## Going through crystals of space group P3m1 for one with the wanted density

Goal: find which of 11 crystals of space group P3m1 has a density of 8.930 g/cm³, within 0.200 g/cm³. We calculate the density one candidate at a time with PBE in VASP. Known mean atomic mass values for the candidates:

| candidate | mean atomic mass (u) |
|---|---|
| MgCdSe2 | 74 |
| LaNdO3 | 66 |
| Ga4PN3 | 44 |
| TiRu3CN3 | 51 |
| TiNb3Si2C6 | 38 |
| CaAl2GaAs | 48 |
| In2AuSn | 136 |
| WSi2GeO8 | 37 |
| PtSiSnC | 88 |
| Ni2Ir2SiGe | 100 |
| Ga3InP4 | 56 |

Earlier work on crystals of space group P3m1 suggests a rule of thumb: where the mean atomic mass is higher, the density is mostly higher too. We follow it here.

Starting with Ni2Ir2SiGe: 12.635 g/cm³. The last result is above the target, so the search moves to a lower mean atomic mass. LaNdO3, with 66 u, gives 6.878 g/cm³. From a straight line through the last two results, we'd want a mean atomic mass near 78 u. MgCdSe2 comes nearest (74 u) and gives 4.315 g/cm³. That went the wrong way for MgCdSe2. Mean atomic mass clearly isn't the whole story, but the search goes on. Since the value fell short of the target, the next candidate was chosen with a higher mean atomic mass. The calculation for PtSiSnC (88 u) yielded 8.806 g/cm³. This is the crystal we were looking for, found after four runs.